The question here is at which pressure the band gap of NaI (rock salt) reaches 4.62 eV, within 0.03 eV. We answer it with r2SCAN calculations in GPAW. We were able to run the calculations at 0, 1, 2, 3 and 4 GPa, and at no other settings.

The first run, at 0 GPa, gives 4.45 eV. With the first run at the extreme setting and its value too low, there is no room to move outward. The search proceeds with 2 GPa and obtains 4.76 eV.

Based on a linear estimate through the last two runs, the target should lie at about 1.1 GPa. At 1 GPa, the nearest available setting, the result is 4.61 eV. The search is therefore complete after three runs.